Using the unnamed code with r2SCAN+D4, we determine the biaxial strain in the (001) plane at which the mean nearest-neighbour distance of LaHg (CsCl type) comes to 3.375 Å, allowing a tolerance of 0.001 Å. Runs are limited to -1.5, 0, +1.5 and +3 %, and no intermediate settings are available.

At 0 %, the starting point, the result is 3.366 Å. Physically, stretching a crystal usually moves its atoms apart. As the value so far is too low, the next run was made with +3 %, which yields 3.381 Å. From the last two runs, a linear estimate puts the target at roughly +1.8 %. The run at +1.5 %, the nearest available setting, gives 3.375 Å. The result is within the tolerance of the target value, so no further runs are needed.

All runs mentioned in this section appear in the table that follows, arranged in the order of their execution.

| strain (%) | mean nearest-neighbour distance (Å) |
|---|---|
| 0 | 3.366 |
| 3 | 3.381 |
| 1.5 | 3.375 |